Here the target is an elastic constant C11 of 81.2 GPa, within 20.0 GPa. There are 12 crystals of space group P3m1 to choose from. We work through them one at a time with PET-OMat-S in UPET 0.3.1. Each candidate's volume per atom is already known from earlier work. Here they are.

| candidate | volume per atom (Å³) |
|---|---|
| Ti3Al2Mo3C4 | 12.5 |
| ZrTiTaN3 | 10.8 |
| Hf5Ti3C4 | 14.9 |
| CoNiPI | 20.2 |
| WSiN2 | 10.6 |
| HgPbS2 | 31.4 |
| Fe2NCl | 13.3 |
| Ti2CrMo5N8 | 9.8 |
| AlGaSbP3 | 24.0 |
| MgGa2AgGe2 | 19.7 |
| CoCu5Ag2 | 13.4 |
| Ni4Cu5Sn3 | 13.7 |

Earlier work on crystals of space group P3m1 helps here. In those crystals, the elastic constant C11 mostly falls as the volume per atom rises. So we pick candidates accordingly.

Start with Hf5Ti3C4. The calculated elastic constant C11 is 288.3 GPa. Too high. The next candidate should have a larger volume per atom. We take AlGaSbP3 (24.0 Å³), which gives 97.5 GPa. The search ends here. This crystal is the one.